## Finding the pressure that gives ZrCl4 (P2/c) a chosen volume per atom

Let me now determine at which pressure the volume per atom of ZrCl4 (P2/c) equals 21.798 Å³ to within 0.300 Å³. I calculate it with PBE+D3(BJ), running GPAW. I can only run the calculation at 0, 1.5, 3 and 6 GPa, so I will restrict the search to these settings.

My first calculation is at 0 GPa. It gives 27.241 Å³. So far the result is too high, and I know that pressure lowers the volume per atom. That points me to 1.5 GPa. It gives 24.963 Å³. A linear estimate based on the last two runs points to about 3.6 GPa. At 3 GPa, the nearest available setting, the result is 23.640 Å³. From a straight line through the two latest points I estimate about 5.1 GPa. So I run at 6 GPa, the nearest setting available, and find 21.935 Å³. That meets the target 21.798 Å³ within the tolerance, and I stop.